Calculations with PET-OMAD-S, run in UPET, were set up to find the biaxial strain in the (001) plane at which the lattice thermal conductivity at 300 K of BeTe (zinc blende) reached 75.3 W/(m K), give or take 0.7 W/(m K). Only a fixed set of settings was available for the simulations: 0, +0.75, +1.5 and +2.25 %.

At 0 %, the starting point, the result was 89.3 W/(m K). Since the first run, at one end of the settings, had landed too high, the remaining candidates all lay on one side of it. The calculation at +0.75 % followed and returned 83.3 W/(m K).

A linear estimate from the last two runs put the target near +1.75 %, so the run was made at +1.5 %, the closest setting available. It gave 79.4 W/(m K). Fitting a straight line to the last two runs gave an estimate of about +2.29 %. The closest available setting was +2.25 %, and it yielded 75.1 W/(m K). The value was within the tolerance of the target, which ended the search after four runs.

The table that follows records all the runs in the order they took place.

```json
[
  {"strain (%)": 0, "lattice thermal conductivity at 300 K (W/(m K))": 89.3},
  {"strain (%)": 0.75, "lattice thermal conductivity at 300 K (W/(m K))": 83.3},
  {"strain (%)": 1.5, "lattice thermal conductivity at 300 K (W/(m K))": 79.4},
  {"strain (%)": 2.25, "lattice thermal conductivity at 300 K (W/(m K))": 75.1}
]
```